# Screening films that contain gallium for a target ionisation energy

Target: an ionisation energy of 5.474 eV, within 0.070 eV, among 10 films that contain gallium. Candidates are calculated sequentially with LDA in the unnamed code.

The band gap of each candidate is known from earlier calculations and is listed below.

| candidate | crystal structure | film | band gap (eV) |
|---|---|---|---|
| Al2GaInN4(100) | I-4 | 9.0 Å | 0.4 |
| InGaZnO4(11-20) | R3m | 6.6 Å | 1.7 |
| Ga5AsP2N2(11-20) | R3m | 7.2 Å | 1.0 |
| Ga2BiAs(11-20) | R3m | 10.5 Å | 0.3 |
| GaCuO2(10-10) | P6_3/mmc | 7.6 Å | 0.8 |
| Ga2SbP(110) | – | 9 Å, P at the surface | 0.3 |
| Ga2AsP(11-20) | R3m | 9.7 Å | 0.7 |
| Al2GaP3(11-20) | P3m1 | 7.7 Å | 1.2 |
| Ga2O3(001) | C2/m | 16.8 Å | 1.3 |
| AlGaBiAs(11-20) | R3m | 8.4 Å | 0.6 |

The choice of candidate is guided by earlier results for films that contain gallium: in these, the band gap and ionisation energy mostly rise together, so a larger band gap points to a higher ionisation energy.

First, Ga2BiAs(11-20) is calculated, giving 4.553 eV.

The result lies below the target. We therefore move to a larger band gap and try GaCuO2(10-10) (0.8 eV), which gives 5.288 eV.

From the last two results, a linear estimate places the target at about 0.9 eV in band gap. Among those left, Ga5AsP2N2(11-20) is nearest, with 1.0 eV, and returns 5.435 eV.

The value is close enough to 5.474 eV, so this is the crystal required.